### Matching a set maximum zone-centre phonon frequency without LO shift within crystals of space group P-6m2

Which of 9 crystals of space group P-6m2 has a maximum zone-centre phonon frequency without LO shift of 184 cm⁻¹, within 20 cm⁻¹? The maximum zone-centre phonon frequency without LO shift is calculated for one candidate at a time with PET-OMat-S in UPET 0.3.1.

The mean atomic mass of each candidate is already known and is listed below.

```json
[
  {"candidate": "LuTaS2", "mean atomic mass (u)": 105.01},
  {"candidate": "CoRhRu2", "mean atomic mass (u)": 91.00},
  {"candidate": "Ta2WCN2", "mean atomic mass (u)": 97.63},
  {"candidate": "AgAuSn2", "mean atomic mass (u)": 135.56},
  {"candidate": "La2Mn2N3Cl3", "mean atomic mass (u)": 53.61},
  {"candidate": "CaLiSn", "mean atomic mass (u)": 55.24},
  {"candidate": "CrMoCN", "mean atomic mass (u)": 43.49},
  {"candidate": "ScTaInC", "mean atomic mass (u)": 88.18},
  {"candidate": "Na2Be3S4", "mean atomic mass (u)": 22.36}
]
```

Among crystals of space group P-6m2, a higher mean atomic mass mostly goes with a lower maximum zone-centre phonon frequency without LO shift, according to earlier results. The search uses this.

Run 1 is La2Mn2N3Cl3. Its maximum zone-centre phonon frequency without LO shift is 557 cm⁻¹. This is too high, so the next candidate has a higher mean atomic mass: LuTaS2, with 105.01 u. It gives 371 cm⁻¹. Since the value is above the target, a candidate with a higher mean atomic mass follows: AgAuSn2, at 135.56 u. Result: 163 cm⁻¹. The search stops here with no match. For the mean atomic mass, the results so far and the search rule give a range of 105.01 u to 135.56 u, which contains no untried candidate. In total, three runs were made, and the closest was AgAuSn2 with 163 cm⁻¹.